**GaN (wurtzite): solving for the biaxial strain in the (0001) plane that yields a given band gap**

At what biaxial strain in the (0001) plane does GaN (wurtzite) reach a band gap of 2.998 eV, to within 0.010 eV? To find out, we run HSE06@PBE calculations in GPAW 26.7.0 at several settings. Before these calculations, the crystal structures had been relaxed with PBEsol. The set of settings that can be run is fixed to -1.5, -0.75, 0, +0.75 and +1.5 %.

To begin, we calculate at 0 %. The result is 3.208 eV. We are above the target, but one run does not give us a slope. At +0.75 %, the next run gives 3.128 eV. A linear estimate from the last two runs suggests +1.97 %. The nearest setting on offer is +1.5 %, and it gives 3.005 eV. The run at +1.5 % gives 3.005 eV, which is close enough to 2.998 eV. That completes the search in three runs.

The table below lists every run described above, in the order they were carried out.

| strain (%) | band gap (eV) |
|---|---|
| 0 | 3.208 |
| 0.75 | 3.128 |
| 1.5 | 3.005 |